# Exercise: the in-plane stress of Cu2Sb (P4/nmm) as a function of the biaxial strain in the (001) plane

Problem: at which biaxial strain in the (001) plane does the in-plane stress of Cu2Sb (P4/nmm) reach 0.863 GPa, within 0.200 GPa? We answer this with PBE calculations in VASP 6.6.1. Calculations are available only at the following settings: -1.5, -0.75, +0.75 and +1.5 %.

We begin at -0.75 % and obtain -1.066 GPa.

So far the result is too low. We know that more stretching needs more tensile stress. Following that, the next run uses +0.75 % and yields 0.936 GPa.

This is within the tolerance, so the search ends.

Between the runs, an interpolation puts exactly 0.863 GPa at roughly +0.695 %.